At which strain along [001] under uniaxial stress does the volume per atom of MnAlFeSb (P2_1) come to 14.90 Å³, within 0.02 Å³? We answer this with calculations using PBE in VASP 6.6.1. The settings available for the runs were -3, -1.5, 0, +1.5 and +3 %, and no others.

We start at 0 %, which gives 14.78 Å³.

The value so far is too low. Since stretching a crystal usually gives it more volume, the next setting should lie on the side that corrects this, so we try +3 %, which gives 15.03 Å³.

From the last two runs, a linear estimate gives about +1.4 %. We take the nearest available setting, +1.5 %, and obtain 14.90 Å³.

That is close enough to the target of 14.90 Å³, and the search stops after three runs.